Calculations with HSE06@PBE in GPAW 26.7.0 are used to find the biaxial strain in the (0001) plane at which the minimum direct gap of Ga2TeSe (R3m) equals 0.88 eV to within 0.04 eV. Relaxed structures were taken from a prior step with PBE+D3(BJ). Within this work, runs are possible at -2, -1, 0 and +1 % and at no other settings.

At 0 %, the first run yields 0.73 eV. Since the value is too low and one run alone cannot show the direction, a second run follows at -2 %, giving 1.20 eV. The last two runs, joined by a straight line, place the target at about -0.6 %. At -1 %, the nearest setting to that, the result is 0.89 eV. With this value inside the tolerance, the search is complete after three runs.

All of the runs described so far are summarised below, in the sequence in which they were performed.

```
strain (%)  minimum direct gap (eV)
0                              0.73
-2                             1.20
-1                             0.89
```